Task: find the share of Mg replaced by Cd that gives MgZnO2 (P3m1) a density of 5.90 g/cm³, within 0.09 g/cm³. The answer comes from SevenNet-0 calculations done in SevenNet 0.13.0. The available settings are 0, 33.3, 66.7 and 100 %, and no others can be run.

The first setting is 0 %, and it gives 4.10 g/cm³. The first result, from a setting at the edge of the range, falls short of the target. What is left lies on one side of that setting. The run with 33.3 % follows, and its result is 4.81 g/cm³. Drawing a straight line through the last two results puts the target near 84 %. The next run is at 100 %, the nearest setting available, and gives 5.96 g/cm³. This result is close enough to the target, so no further run is needed.